Lattice parameter b of Si5Sn2C (Cmm2) as a function of pressure

For Si5Sn2C (Cmm2), the pressure is varied until the lattice parameter b is within 0.005 Å of 7.661 Å. All runs use r2SCAN in GPAW. Calculations are available only at 0, 1, 2, 3 and 4 GPa.

Starting value: 7.765 Å at 0 GPa.

Value so far: too high. Physically, pressure usually shortens the lattice parameters. The search therefore moves to 1 GPa, with the result 7.737 Å.

Fitting a straight line to the last two results puts the target near 3.7 GPa. The run at 4 GPa, the closest available setting, gives 7.658 Å.

This is within the tolerance, and the search ends.